Finding the biaxial strain in the (001) plane at which SmRuSi (P4/nmm) reaches a target density

We look for the biaxial strain in the (001) plane that brings the density of SmRuSi (P4/nmm) to 7.558 g/cm³ (tolerance 0.009 g/cm³), using MACE-MPA-0 in MACE. Runs are possible only at 0, +0.8, +1.6 and +2.4 %.

The first try uses +2.4 % and yields 7.492 g/cm³. With the value too low, the search turns to +0.8 %, because stretching a crystal usually lowers its density. The run gives 7.615 g/cm³.

The last two runs, joined by a straight line, point to about +1.54 %. The next run, at +1.6 %, the nearest available setting, gives 7.555 g/cm³. This lies within the tolerance, so the search ends after three runs.